This search aims to identify, among 12 films with (010) faces, one whose ionisation energy equals 6.87 eV within 0.09 eV. The ionisation energy of each candidate is computed individually with PW91 in GPAW. Structural relaxation had been performed separately, with PBEsol, before the values reported here were computed.

Values of the band gap from earlier calculations are available for all candidates and are collected below.

\begin{tabular}{lrrr}
\hline
candidate & crystal structure & film & band gap (eV) \\
\hline
GeTe2O6(010) & P2\_1/c & 13.8 Å & 2.564 \\
AlGa2InS6(010) & Cm & 7.4 Å & 0.681 \\
Al3GaSb3P(010) & Cm & 10.6 Å & 0.570 \\
In6Sb2AsP3(010) & Cm & 19.5 Å & 0.379 \\
MgZnO2(010) & – & 11 Å, Mg at the surface & 1.744 \\
SnSiO4(010) & Cmmm & 9.7 Å & 1.231 \\
Nb2O5(010) & Pmmn & 19.3 Å & 0.947 \\
Si7C(010) & Cm & 3.6 Å & 0.721 \\
MgZn2SnO4(010) & – & 11 Å, Sn at the surface & 2.116 \\
GaAlP2(010) & Pmc2\_1 & 13.3 Å & 1.645 \\
Si3Ge2Sn(010) & Imm2 & 6.0 Å, H-capped & 1.086 \\
SnPb2TeSe2(010) & Immm & 13.1 Å & 0.437 \\
\hline
\end{tabular}

Earlier results for films with (010) faces show that those with a larger band gap mostly have a higher ionisation energy. This guides the choice of candidates.

For Al3GaSb3P(010), the first candidate, the result is 4.78 eV.

Since the value falls short of the target, the next candidate should have a larger band gap. The calculation for MgZn2SnO4(010), whose band gap is 2.116 eV, gives 5.39 eV.

This is below the target, so a crystal with a larger band gap is taken next. The choice is GeTe2O6(010), whose band gap is 2.564 eV, and it gives 6.82 eV.

This satisfies the tolerance, so the crystal is the one sought. The search required three runs in total.